Finding the strain along [110] under uniaxial stress that gives BP (zinc blende) a chosen mean nearest-neighbour distance

The aim is to find the strain along [110] under uniaxial stress at which the mean nearest-neighbour distance of BP (zinc blende) reaches 1.9444 Å, within 0.0007 Å. Calculations with PBEsol in VASP answer this. Runs could be carried out at -1.5, -1, -0.5 and 0 % and at no other setting.

The search begins at 0 %, which gives 1.9577 Å.

The last result was too high. The correction follows from the fact that stretching a crystal usually moves its atoms apart. The next run was made at -0.5 %. This gave 1.9531 Å.

A linear estimate from the last two results points to about -1.45 %. The run at -1.5 %, the closest available setting, gives 1.9443 Å.

The target was 1.9444 Å, and this result lies within the tolerance. The search therefore ends.